This search looks for a crystal among 9 crystals of space group Pm whose density comes to 6.16 g/cm³, to within 0.30 g/cm³. Each is calculated in turn with PBEsol in VASP. Mean atomic mass, already available, per candidate:

| candidate | mean atomic mass (u) |
|---|---|
| Al2Ni2Cu3Pt3 | 95 |
| Al2GaBiO6 | 43 |
| Pd2PtIrSi2Ge2 | 100 |
| Si6GeC | 32 |
| LaBr2Cl | 84 |
| Si3Ge | 39 |
| Ga2InBN4 | 40 |
| NiPd3Ir2Si3 | 94 |
| AlIn3SbAsP2 | 79 |

The choice follows a trend seen before in crystals of space group Pm. A higher mean atomic mass there mostly means a higher density.

Starting point Al2Ni2Cu3Pt3, result 12.12 g/cm³.

The result is above target, so Al2GaBiO6, with a lower mean atomic mass of 43 u, is next. It gives 6.30 g/cm³.

The result is close enough to 6.16 g/cm³, so this crystal is the one. Search finished.